The question is which of 12 crystals that contain cadmium has a maximum zone-centre phonon frequency without LO shift of 352.82 cm⁻¹, within 9.00 cm⁻¹. The maximum zone-centre phonon frequency without LO shift is calculated for one candidate at a time with PBEsol in the unnamed plane-wave code. Values of the volume per atom are available for every candidate from prior calculations. They are given in the table.

<table>
<tr><th>candidate</th><th>structure</th><th>volume per atom (Å³)</th></tr>
<tr><td>GaCdSbSe</td><td>R3m</td><td>28.32</td></tr>
<tr><td>InCd2AgSe4</td><td>I-42m</td><td>27.70</td></tr>
<tr><td>Cd2TeS</td><td>R3m</td><td>29.21</td></tr>
<tr><td>Mg2Cd2TeSe3</td><td>R3m</td><td>28.74</td></tr>
<tr><td>CdPbSe2</td><td>P4/mmm</td><td>25.39</td></tr>
<tr><td>Cd3Hg2SeS4</td><td>I-4m2</td><td>25.62</td></tr>
<tr><td>MgCd2Te3</td><td>Cmc2_1</td><td>33.91</td></tr>
<tr><td>Cd5Se4S</td><td>R3m</td><td>27.42</td></tr>
<tr><td>CdCu2SiTe3Se</td><td>Cm</td><td>25.86</td></tr>
<tr><td>CdO</td><td>wurtzite</td><td>16.09</td></tr>
<tr><td>Cd2Ag3BiO6</td><td>C2/m</td><td>15.53</td></tr>
<tr><td>Ca2CdSe2F2</td><td>P-4m2</td><td>19.47</td></tr>
</table>

Earlier results for crystals that contain cadmium show that those with a larger volume per atom mostly have a lower maximum zone-centre phonon frequency without LO shift. This guides the choice of the next candidate. For InCd2AgSe4, the first candidate, the calculation gives 202.60 cm⁻¹. Since the value is too low, the search moves to a smaller volume per atom and takes Ca2CdSe2F2 (19.47 Å³), which yields 326.65 cm⁻¹. A linear estimate from the last two results puts the target near a volume per atom of 17.73 Å³. The closest remaining candidate is CdO, with 16.09 Å³, which yields 432.30 cm⁻¹. The search ends without a match. Judging by the results so far and by the rule that guided the search, the wanted crystal should have a volume per atom between 16.09 Å³ and 19.47 Å³, yet none of the untried candidates falls in that interval. The closest result was that of Ca2CdSe2F2, at 326.65 cm⁻¹.